The task is to pick out, from 8 crystals that contain lutetium, a crystal whose maximum zone-centre phonon frequency without LO shift is 1249 cm⁻¹ within 20 cm⁻¹. Each candidate is calculated in turn with vdW-DF-cx, using SIESTA. The table below gives the known mean atomic mass of each candidate.

```json
[
  {"candidate": "LuInCu2 (Heusler)", "mean atomic mass (u)": 104.22},
  {"candidate": "LuMg (CsCl type)", "mean atomic mass (u)": 99.64},
  {"candidate": "LuH2 (fluorite)", "mean atomic mass (u)": 59.00},
  {"candidate": "LuTlCu2 (Heusler)", "mean atomic mass (u)": 126.61},
  {"candidate": "LuAu (CsCl type)", "mean atomic mass (u)": 185.97},
  {"candidate": "LuIn3 (Cu3Au type)", "mean atomic mass (u)": 129.86},
  {"candidate": "LiLuCu2 (Heusler)", "mean atomic mass (u)": 77.25},
  {"candidate": "KLuIrO4 (I4mm)", "mean atomic mass (u)": 67.18}
]
```

Among crystals that contain lutetium, a higher mean atomic mass has mostly gone with a lower maximum zone-centre phonon frequency without LO shift in earlier results. That helped decide which candidate to try.

The first candidate was LuIn3, with a maximum zone-centre phonon frequency without LO shift of 143 cm⁻¹. That is too low, so the next candidate has a lower mean atomic mass: LuH2, with 59.00 u. It gave 1246 cm⁻¹. Since that is close enough to 1249 cm⁻¹, this crystal is the one the search was meant to find, and the search ends after two runs.